We look for the thickness of a film with (11-20) faces at which Nb2WCN2 (P3m1) has a mean nearest-neighbour distance of 2.0798 Å, within 0.0020 Å, using PET-OMAD-S in UPET. The set of possible settings is limited to 4.4, 5.9, 7.4 and 8.8 Å.

At 8.8 Å, the first result is 2.1114 Å. An extreme setting was used first, and the result was too high. The remaining candidates all lie on one side of it. Next is 5.9 Å, with a result of 2.0794 Å. That is within the tolerance, which ends the search after two runs.